A target density of states near the Fermi level among crystals of space group Cmmm that contain tungsten

The task is to find a crystal with a density of states near the Fermi level of 0.817 states/eV per atom, within 0.030 states/eV per atom, among 12 crystals of space group Cmmm that contain tungsten. Each candidate is calculated separately with PBE in CP2K 2026.2.

The table below lists the volume per atom of each candidate, as known from earlier calculations.

| candidate | volume per atom (Å³) |
|---|---|
| RuWO4 | 11.1 |
| HfW | 18.3 |
| Nb2VW3 | 16.2 |
| ReW | 15.5 |
| CrW | 14.0 |
| TiW5 | 16.0 |
| TaWO4 | 11.5 |
| NbWS4 | 19.4 |
| TiW | 16.1 |
| TiW3 | 16.1 |
| TiWO4 | 11.0 |
| ZrW | 18.6 |

Earlier results for crystals of space group Cmmm that contain tungsten show that those with a larger volume per atom mostly have a higher density of states near the Fermi level. This trend guides the choice of the next candidate.

1. The search starts with CrW. The result is 0.697 states/eV per atom.
2. The value lies below the target. A larger volume per atom is called for, and ReW, at 15.5 Å³, gives 0.821 states/eV per atom.

The tolerance is satisfied. The search ends with this crystal.